### Matching a wanted transverse speed of sound within crystals of three elements

Among 15 crystals of three elements, we look for a transverse speed of sound of 4.789 km/s within 0.100 km/s, calculating one candidate after another with PET-OMat-S in UPET. Known values of the volume per atom, from earlier calculations, are as follows:

```
candidate                   volume per atom (Å³)
HfNiSn (half-Heusler)                       18.9
HfMoSi (Ima2)                               16.5
RbSnBr3 (cubic perovskite)                  40.6
CdSnSb2 (R3m)                               36.4
B2SbP (P-4m2)                               14.8
Cd6SeS5 (Cm)                                26.8
TaMoC2 (P4/mmm)                             10.8
Sc3InN4 (P4/mmm)                            11.9
Ti5MoC6 (C2/m)                              10.2
TaNbC (P-3m1)                               14.1
Ta4VC5 (R-3m)                               10.8
Li4MoO4 (I4/m)                              10.6
Co2Sn3Pb (Fmm2)                             19.3
Li2GeSe3 (Imm2)                             24.3
GaIn5N6 (P31m)                              15.3
```

Among crystals of three elements, a larger volume per atom has mostly gone with a lower transverse speed of sound in earlier results, and the search uses this as a guide.

Starting with B2SbP, we obtain 4.539 km/s. This is too low, so the next candidate has a smaller volume per atom: Sc3InN4, with 11.9 Å³. It gives 4.841 km/s. This is within the tolerance, so this crystal is the one sought.